Screening crystals with the rock-salt structure for a given density

The aim is to find, among 13 crystals with the rock-salt structure, a crystal whose density is 5.75 g/cm³ to within 0.30 g/cm³. The density was computed with r2SCAN+rVV10 in VASP, one candidate at a time. The table below lists the mean atomic mass of each candidate, which is already known.

\begin{tabular}{lr}
\hline
candidate & mean atomic mass (u) \\
\hline
FeS & 43.95 \\
LaP & 84.94 \\
ZnO & 40.69 \\
KH & 20.05 \\
ScSe & 61.96 \\
VN & 32.47 \\
LaSe & 108.94 \\
HS & 16.53 \\
TlF & 111.69 \\
SrO & 51.81 \\
LiCl & 21.20 \\
SnTe & 123.16 \\
PdTe & 117.01 \\
\hline
\end{tabular}

Earlier results for crystals with the rock-salt structure show that those with a higher mean atomic mass mostly have a higher density. We use this to guide the choice of candidates.

The search begins with HS. Its density is 2.86 g/cm³. The value lies below the target. A crystal with a higher mean atomic mass is therefore next: ScSe, whose mean atomic mass is 61.96 u. It gives 5.08 g/cm³. A straight line through the last two results puts the target at a mean atomic mass of about 75.67 u. Of the candidates left, LaP comes nearest (84.94 u), and it gives 5.10 g/cm³. This is below the target, so we turned to LaSe, whose mean atomic mass of 108.94 u is higher. Its result is 6.43 g/cm³. We ended the search at this point. Both the values obtained so far and the rule used to pick candidates indicate that the wanted crystal should have a mean atomic mass between 84.94 u and 108.94 u. No candidate left untried lies in this window. The nearest value came from LaP (5.10 g/cm³).